We search 11 crystals that contain lithium for one with a bulk modulus of 116.3 GPa within 4.0 GPa, calculating the bulk modulus with PBEsol in the unnamed plane-wave code for one candidate at a time.

For each candidate, the formation energy is known from earlier calculations and appears in the table below.

| candidate | structure | formation energy (eV/atom) |
|---|---|---|
| LiNbO3 | R3c | -2.63 |
| LiInTe2 | Imma | -0.50 |
| NaLi2Lu3Rh3Sb3 | Imm2 | -0.74 |
| NaLi3Cu4O4 | Imm2 | -1.10 |
| Li4TaNb2BiO12 | R3 | -2.31 |
| Li3InCo2O6 | C2/m | -1.56 |
| Li2WSnO6 | P4/m | -1.96 |
| NaLiNb2O6 | R3 | -2.57 |
| LiAgB2Te4 | I-4 | 0.00 |
| LiAl | Fd-3m | -0.17 |
| LiAl5O8 | Pmna | -3.01 |

Among crystals that contain lithium, a higher formation energy mostly goes with a lower bulk modulus in earlier results. We use this trend to choose the next candidate.

For LiAgB2Te4, the first candidate, we obtain a bulk modulus of 55.0 GPa. Being below the target, this points to a crystal with a lower formation energy, and NaLi3Cu4O4, at -1.10 eV/atom, yields 64.5 GPa. Since the result is too low, the next candidate has a lower formation energy. For Li4TaNb2BiO12 (-2.31 eV/atom), we obtain 118.2 GPa. With this result, the search finds the crystal that matches the target of 116.3 GPa.